This search runs through 11 crystals that contain silver to find a longitudinal speed of sound of 4.767 km/s, allowing 0.070 km/s. Calculations with PBEsol in VASP 6.6.1 are done for one crystal at a time.

Earlier calculations provide the following volume per atom for the candidates.

| candidate | structure | volume per atom (Å³) |
|---|---|---|
| K2Ag2TeSe | P4mm | 27.239 |
| CuAgPt2 | P4/mmm | 14.570 |
| AgW3 | Immm | 15.939 |
| Ag2Te | Cmce | 22.672 |
| LiAgH2 | R-3m | 10.121 |
| AlGaAg2S4 | I-42m | 20.768 |
| Ag4Br3Cl | Pm-3m | 22.201 |
| AlGa2Ag3S6 | P31c | 18.190 |
| CuAgBr2 | P-4m2 | 25.055 |
| AgRh3 | Cu3Au type | 14.237 |
| KAgF4 | I4/mcm | 16.585 |

Among crystals that contain silver, a larger volume per atom has mostly gone with a lower longitudinal speed of sound in earlier results. The choice of candidates follows this.

For the first candidate, CuAgBr2, the calculated longitudinal speed of sound is 3.112 km/s. This is too low, so a crystal with a smaller volume per atom is next: AgW3, with 15.939 Å³. It gives 4.734 km/s. This crystal fulfils the condition. The search ends after two runs.